Effective hole mass across crystals that contain selenium: a screening study

The question is which of 9 crystals that contain selenium has an effective hole mass of 0.369 mₑ, within 0.030 mₑ. The effective hole mass is calculated for one candidate at a time with SCAN in VASP 6.6.1. All calculations start from structures previously relaxed with r2SCAN+rVV10.

For each candidate, the band gap is already known from earlier calculations:

```
candidate          band gap (eV)
WMoSe4 (P-6m2)               1.1
Ge4TeSe3 (Pm)                0.7
Ge2TeSe (Pmn2_1)             0.5
Ge4SnTe4Se (R3m)             0.5
Ge4TeSe2S (Pm)               0.8
W3Te4Se2 (P3m1)              0.3
Ge8Te3Se4S (Pm)              0.7
Sc2Se3 (Pnma)                0.5
W2Mo2Te5Se2S (Cm)            0.9
```

The choice draws on earlier results for crystals that contain selenium: those with a larger band gap mostly show a larger effective hole mass.

1. Starting with Ge4TeSe2S, the calculation gives 1.020 mₑ.
2. With the result too high, Ge2TeSe is chosen for its smaller band gap of 0.5 eV. It yields 0.209 mₑ.
3. With the result too low, Ge4TeSe3 is chosen for its larger band gap of 0.7 eV. It yields 0.374 mₑ.

With this result, the crystal sought has been found.